Calculations at the LDA level in SIESTA are used here to find, one by one, which of 9 crystals of three elements has a volume per atom of 23.10 Å³, within 0.40 Å³.

Each candidate comes with a known mean atomic mass, listed here.

\begin{tabular}{lrr}
\hline
candidate & structure & mean atomic mass (u) \\
\hline
Sn4Se5S3 & P3m1 & 80.5 \\
HfPtSe4 & C2/m & 114.9 \\
TaMoN & R3m & 97.0 \\
Al5InN6 & P3m1 & 27.8 \\
TiTaAl6 & C2/m & 48.8 \\
LiSbTe2 & Pmma & 96.0 \\
Al4CoPt & P4/mmm & 60.3 \\
Mo2Te3Se & Imm2 & 108.9 \\
Zn2Ga2S5 & P-3m1 & 47.8 \\
\hline
\end{tabular}

Earlier results for crystals of three elements show that those with a higher mean atomic mass mostly have a larger volume per atom. This guides the choice among the candidates.

The search begins with LiSbTe2, which gives 27.24 Å³. Since the result is above the target, Sn4Se5S3 is chosen next for its lower mean atomic mass of 80.5 u. Its result is 22.76 Å³. This crystal is the one that was looked for, and the search ends here.